# Rh (fcc): finding the biaxial strain in the plane normal to [001] that gives the wanted pressure

We want the pressure of Rh (fcc) to be 3 GPa, give or take 1 GPa. The setting we change is the biaxial strain in the plane normal to [001]. Each run is a PBE calculation in the unnamed plane-wave code. The calculations can be done at -3, -2.5, -1, +0.5, +1.5, +2 and +3 %. No other settings are available.

We start at -3 %. The result is 10 GPa. The last value was too high. Since stretching a crystal lowers the pressure in it, the right move is toward -1 %. The result there is 3 GPa. Good, that is within the tolerance. No more runs are needed.